At what biaxial strain in the (0001) plane does the band gap of Mg2ZnO3 (P-3m1) reach 3.20 eV, within 0.01 eV? To be settled by LDA calculations in GPAW. Calculations are limited to the settings 0, +1, +2 and +3 %.

First run at 0 %: 3.37 eV.
An end setting was used first and its value is too high. Only one side is left to search, and +2 % comes next, with 3.21 eV.
Inside the tolerance, so search finished. Total: two runs.